Determination of the biaxial strain in the (0001) plane at which MgZnO2 (R-3m) attains a specified minimum direct gap

The question considered is which biaxial strain in the (0001) plane brings the minimum direct gap of MgZnO2 (R-3m) to 5.19 eV, with a tolerance of 0.01 eV. It is answered by HSE06@PBE calculations in GPAW 26.7.0. The crystal structures were relaxed beforehand with LDA. Calculations are available only at the following settings: -1.5, -1, -0.5 and 0 %.

At 0 %, the initial calculation yields 5.15 eV. A value that is too low at the outermost setting leaves only one direction open. This was the outcome of the first run, and the search continued with -1 %, which gave 5.23 eV. A linear estimate from the last two results places the target near -0.50 %. The closest setting, -0.5 %, gives 5.19 eV. As the result falls within the tolerance, the search is complete.